The question is which of 13 crystals that contain bismuth has a maximum zone-centre phonon frequency without LO shift of 211.1 cm⁻¹, within 10.0 cm⁻¹. The maximum zone-centre phonon frequency without LO shift is calculated with PBE+D3(BJ) in SIESTA 5.4.2, for one candidate at a time. For each candidate, the mean nearest-neighbour distance is already known from earlier calculations. The following table gives these values.

```
candidate,structure,mean nearest-neighbour distance (Å)
BiSbSe3,R3m,2.893
AlInBiAs,R3m,2.594
Na6BiSb,P-6m2,3.087
Bi2Sb2Te5S,C2/m,3.036
Na6BiAs,P-6m2,2.968
CaMg2Bi2,P-3m1,2.994
Ag2Bi2SO3,Imm2,2.352
Li2Bi2SO3,Imm2,2.276
Mg2BiCl,R3m,2.700
BiSbI6,R3,3.063
Li3Bi,Fm-3m,2.841
Li3LaBi2,P-3m1,2.894
BiClO,P4/nmm,2.602
```

Among crystals that contain bismuth, the mean nearest-neighbour distance and the maximum zone-centre phonon frequency without LO shift mostly move in opposite directions. So a larger mean nearest-neighbour distance points to a lower maximum zone-centre phonon frequency without LO shift. This guides the next choice.

The search begins with CaMg2Bi2, which gives 242.1 cm⁻¹. This is too high. So the next candidate should have a larger mean nearest-neighbour distance. It is Na6BiSb, with a mean nearest-neighbour distance of 3.087 Å. It gives 211.7 cm⁻¹. This is the crystal that was looked for. The search ends here.